The question is which strain along [001] under uniaxial stress gives SiGe3Sn2N8 (Pm) a density of 5.349 g/cm³, within 0.006 g/cm³. Runs at several settings with PBEsol in VASP 6.6.1 answer it. For reference, the available settings are -2, -1, 0, +1 and +2 %, and no others.

Starting at +1 %, the calculation gives 5.321 g/cm³. A value that is too low calls for a change of setting, and stretching a crystal usually lowers its density. The next choice is -1 %, with a result of 5.375 g/cm³. A linear estimate based on the two most recent runs points to about 0.0 %. Running at the nearest setting, 0 %, gives 5.349 g/cm³. This lies within the tolerance, so the search ends after three runs.